**Selection by mean nearest-neighbour distance among crystals of three elements**

Among 10 crystals of three elements, one with a mean nearest-neighbour distance of 2.545 Å, within 0.040 Å, is sought. The mean nearest-neighbour distance is calculated for one candidate at a time at the vdW-DF-C09 level with SIESTA.

The table below lists the previously known mean atomic mass of each candidate.

| candidate | mean atomic mass (u) |
|---|---|
| InAlN2 (P-4m2) | 42 |
| YAl3N4 (Cm) | 28 |
| V2CN (P4/mmm) | 32 |
| InAlN2 (P3m1) | 42 |
| LaHfPt2 (Amm2) | 177 |
| LaInAg2 (Heusler) | 117 |
| ScAgGe (P-62m) | 75 |
| Al4CuRh (Cmmm) | 46 |
| Al3BP4 (P-43m) | 27 |
| ScBiS2 (C2/c) | 80 |

For crystals of three elements, it is known from earlier results that the mean nearest-neighbour distance is mostly larger where the mean atomic mass is higher. This relation is applied when candidates are chosen.

The first candidate, Al3BP4, yields a mean nearest-neighbour distance of 2.182 Å.

A higher mean atomic mass is sought next because the value is too low, and ScAgGe, with a mean atomic mass of 75 u, gives 2.697 Å.

A linear estimate from the last two results puts the target near a mean atomic mass of 61 u. The nearest remaining candidate, Al4CuRh, with 46 u, yields 2.536 Å.

The target of 2.545 Å is thus met by this crystal, and no further candidates were examined.